# Finding the biaxial strain in the (001) plane that gives Pb3TeSe2 (C2/m) the wanted density

Problem: at which biaxial strain in the (001) plane does the density of Pb3TeSe2 (C2/m) reach 8.70 g/cm³, to within 0.01 g/cm³? We answer this with LDA calculations in the unnamed code. Keep in mind that calculations are available only at -1, 0, +1 and +2 %, so the answer has to be one of these settings.

The calculation at 0 % comes out at 8.61 g/cm³. So far the result is too low. Recall that stretching a crystal usually lowers its density. Following that, we try −1 % next and obtain 8.71 g/cm³. This meets the target of 8.70 g/cm³ within the tolerance, so no further runs are needed.